Density of states near the Fermi level of Ni3Ru7 (Amm2) as a function of biaxial strain in the (100) plane

Calculations with PBEsol in SIESTA determine the biaxial strain in the (100) plane at which the density of states near the Fermi level of Ni3Ru7 (Amm2) comes to 1.210 states/eV per atom, within 0.005 states/eV per atom. Structures used here come from an earlier relaxation with PBE. The available settings are limited to -1.6, -0.8, 0, +0.8 and +1.6 %.

A first calculation at 0 % yields 1.157 states/eV per atom.

Since the value is too low and its trend unknown, the next run goes to +1.6 % and gives 1.209 states/eV per atom. This is within the tolerance. The search ends after two runs.